### Target formation energy among crystals that contain ruthenium

The question here is which of 12 crystals that contain ruthenium has a formation energy of -1.423 eV/atom, to within 0.050 eV/atom. We calculate the formation energy for one candidate at a time with PBEsol in VASP 6.6.1.

Earlier calculations provide the mean nearest-neighbour distance for every candidate, shown here.

```
candidate      structure  mean nearest-neighbour distance (Å)
TaAlRu2          Heusler                                 2.65
Ru4Si3Ge              R3                                 2.40
Sc2TaNbFe2Ru2       Pma2                                 2.65
VNiRu2Si4             Pm                                 2.37
Ir2RuSi6           P-3m1                                 2.44
TiAl2Ru3           P-3m1                                 2.58
RhRu7               Amm2                                 2.62
TaAl2Ru           I4/mmm                                 2.74
Al6Cu2Ru          I4/mmm                                 2.49
La2AlRuO6          Fm-3m                                 2.04
CaRu2PbO6            R3m                                 2.06
TiIr3Ru3Mo          P4mm                                 2.68
```

Previous results for crystals that contain ruthenium point to a trend: a larger mean nearest-neighbour distance mostly comes with a higher formation energy. The search follows this trend.

Starting with Sc2TaNbFe2Ru2, the result is -0.377 eV/atom. Too high, then, so we look for a smaller mean nearest-neighbour distance and pick VNiRu2Si4 (2.37 Å). The result is -0.532 eV/atom. This is above the target, so we move to a crystal with a smaller mean nearest-neighbour distance, namely CaRu2PbO6 (2.06 Å), which gives -1.406 eV/atom. This is the crystal we were looking for, so the search ends here.